Determining the biaxial strain in the (001) plane that yields a target mean nearest-neighbour distance in BaCu2S2 (I4/mmm)

At which biaxial strain in the (001) plane does the mean nearest-neighbour distance of BaCu2S2 (I4/mmm) come to 2.5743 Å, within a tolerance of 0.0020 Å? Calculations with PET-MAD-S 1.6, carried out in UPET 0.3.1, are used to answer this. Runs were possible at -3, -1.5, 0, +1.5 and +3 % only, and the discussion below is confined to these settings.

The first calculation, at +3 %, gives 2.5833 Å. At +1.5 %, the calculation gives 2.5749 Å. This setting was selected because the preceding value was too high and because stretching a crystal usually moves its atoms apart. This lies within the tolerance, and the search therefore ends after two runs.